Using PBEsol in VASP, I searched for the biaxial strain in the (010) plane at which TiNiSi (Pnma) has a density of 5.89 g/cm³, with a tolerance of 0.01 g/cm³. The calculations were limited to the settings -1.5, -1, -0.5 and 0 %. Any answer therefore refers to one of these values rather than to a point in between.

A first run was made at 0 %, and the result is 5.82 g/cm³. It is known that stretching a crystal usually lowers its density. As the result up to this point was too low, this pointed towards -1 %, which gave 5.89 g/cm³. This is close enough to 5.89 g/cm³ to meet the tolerance, and so the search ended.